The elastic constant C12 of crystals of space group R3m: a screening study

Which of 8 crystals of space group R3m has an elastic constant C12 of 48.0 GPa, within 3.0 GPa? We calculate the elastic constant C12 with PET-OMat-S+D3(BJ) in UPET 0.3.1, one candidate at a time. For each candidate, the mean nearest-neighbour distance is available from earlier calculations:

```
candidate   mean nearest-neighbour distance (Å)
ZnGeN2                                     1.88
InBiS3                                     2.67
Ti2AlNi2P                                  2.36
LaNbN2Cl2                                  2.33
Mg2PI                                      2.53
Ti2InNi2P                                  2.36
Hg5TeSe2S2                                 2.63
Ti2GaNi2P                                  2.36
```

We can use a trend from earlier results for crystals of space group R3m: those with a larger mean nearest-neighbour distance mostly show a lower elastic constant C12.

First, Ti2InNi2P is calculated, with a result of 100.8 GPa. This is too high, so we move to a crystal with a larger mean nearest-neighbour distance: InBiS3, with 2.67 Å. It gives 48.1 GPa. The result is within the tolerance, so this is the crystal we were looking for.